Finding a crystal with a given density among crystals that contain oxygen

We searched 12 crystals that contain oxygen for one with a density of 5.8 g/cm³, within 0.1 g/cm³, computing the density of each candidate in turn with SevenNet-l3i5 in SevenNet 0.13.0.

The candidates and their known mean atomic mass are as follows.

| candidate | mean atomic mass (u) |
|---|---|
| Ba2TiRuO6 (Fm-3m) | 52 |
| CaSO4 (Pmn2_1) | 23 |
| AlIn3O6 (Cm) | 47 |
| BaZnSeO (Pm) | 74 |
| ScIn3O6 (R3) | 49 |
| TaNbO5 (Cm) | 51 |
| GeSnO4 (P-4m2) | 43 |
| Ga2O3 (P-3m1) | 37 |
| ScAlGaInO6 (R3) | 35 |
| Ba3RuSn2O9 (P-3m1) | 60 |
| K2NbBiO6 (Fm-3m) | 48 |
| Li4GeS3O (Cmc2_1) | 24 |

Among crystals that contain oxygen, a higher mean atomic mass has mostly gone with a higher density in earlier results, and this guides which candidate to try.

For Li4GeS3O, the first candidate, the density is 2.3 g/cm³.

As this falls short of the target, we moved to Ba3RuSn2O9, a crystal with a higher mean atomic mass (60 u), which gives 6.9 g/cm³.

Joining the last two results by a straight line suggests a mean atomic mass of roughly 51 u. The closest remaining candidate is TaNbO5, at 51 u, which yields 5.8 g/cm³.

The result falls within the tolerance, so this is the crystal the search was looking for.